**Searching point defects in crystals that contain antimony for a target defect formation energy**

Among 9 point defects in crystals that contain antimony, I search for a defect formation energy of 1.73 eV within 0.07 eV, using PBE+D3(BJ) in VASP for one candidate after another.

I list below the outward shift of the neighbours of each candidate, as known from earlier calculations.

```
candidate,crystal structure,defect,mean outward shift of neighbours (Å)
Sb2AsS2,C2/m,"S-on-As antisite, cell of 30 atoms",0.05
BiSbSe2,P3m1,"Se vacancy (site 4 of 6), cell of 35 atoms",-0.22
Bi3SbTe5S,Pm,"Te vacancy (site 5 of 5), cell of 29 atoms",-0.15
Sb2Se3,Pnma,"Se vacancy (1-fold site), cell of 39 atoms",-0.35
ScSb3Te6,R3m,"Te vacancy (site 4 of 6), cell of 29 atoms",-0.21
InSbTe2Se,R3m,"Te-on-Se antisite (3-fold site), cell of 30 atoms",0.07
SbSBr,Pnma,"S-on-Br antisite, cell of 24 atoms",-0.18
SnBi2Sb2Te7,P-3m1,"Sn-on-Bi antisite, cell of 36 atoms",-0.02
Sb2S3,R-3m,"S vacancy (6-fold site), cell of 34 atoms",-0.24
```

In earlier results for point defects in crystals that contain antimony, the defect formation energy mostly falls as the outward shift of the neighbours rises, so a larger outward shift of the neighbours points to a lower defect formation energy. I picked candidates on that basis. My first calculation is for the S-on-Br antisite in SbSBr and gives 1.89 eV. Since the value is above the target, I choose the Sn-on-Bi antisite in SnBi2Sb2Te7, whose outward shift of the neighbours is larger at -0.02 Å. Its result is 0.10 eV. Drawing a straight line through the last two results, I expect the target at an outward shift of the neighbours of about -0.17 Å. The Te vacancy in Bi3SbTe5S, with -0.15 Å, is nearest and gives 1.46 eV. I am ending the search without a match. From the results so far and the rule that guided the search, the crystal I want should have an outward shift of the neighbours between -0.18 Å and -0.15 Å, but none of the untried candidates falls in that range. The closest result was that of the S-on-Br antisite in SbSBr, at 1.89 eV.